## Finding a target density of states near the Fermi level among films that contain niobium

We search 13 films that contain niobium for a density of states near the Fermi level of 0.88 states/eV per atom, within 0.02 states/eV per atom, running PBE in Quantum ESPRESSO on a single candidate at each step.

Earlier calculations provide the following values of the mean nearest-neighbour distance for the candidates.

| candidate | crystal structure | film | mean nearest-neighbour distance (Å) |
|---|---|---|---|
| NbMnAs2(10-10) | – | 9 Å, As at the surface | 2.5105 |
| Nb4AlTe8(001) | F-43m | 5.6 Å | 2.7318 |
| Hf3Nb2C5(001) | – | 12 Å, Nb at the surface | 2.1933 |
| NbW(110) | – | 9 Å, W at the surface | 2.6727 |
| Zr2TiNbN4(010) | C2/m | 7.9 Å | 2.0975 |
| Nb3VC2N2(11-20) | P-6m2 | 5.4 Å | 2.0473 |
| Nb2VCN2(001) | I4/mmm | 13.4 Å | 2.0824 |
| Nb3CN2(010) | Immm | 6.6 Å | 2.1397 |
| TiNbP2(100) | Imm2 | 5.0 Å | 2.4114 |
| TaNb3C2(10-10) | – | 11 Å, Ta at the surface | 2.1594 |
| HfNbC2(11-20) | P-6m2 | 4.8 Å | 2.1252 |
| HfNbO4(101) | P4/mmm | 11.6 Å | 2.1433 |
| TaNbC2(11-20) | P-6m2 | 4.6 Å | 2.1079 |

For films that contain niobium, earlier results indicate that the mean nearest-neighbour distance and the density of states near the Fermi level mostly rise together. The search therefore picks candidates by their mean nearest-neighbour distance.

The search begins with HfNbC2(11-20). Its density of states near the Fermi level comes out at 0.66 states/eV per atom. Too low, so we turn to TiNbP2(100), whose mean nearest-neighbour distance of 2.4114 Å is larger. It gives 0.81 states/eV per atom. We next calculate NbMnAs2(10-10), whose mean nearest-neighbour distance of 2.5105 Å lies nearest to the estimate of about 2.5450 Å from a straight line through the last two results. It gives 0.73 states/eV per atom. The value for NbMnAs2(10-10) departs from the target instead of approaching it, so the mean nearest-neighbour distance alone does not guide the search reliably. Further candidates follow. To bring the result up toward the target, we choose a larger mean nearest-neighbour distance: NbW(110) with 2.6727 Å, giving 0.87 states/eV per atom. This crystal is the one the search looks for, so the search ends here.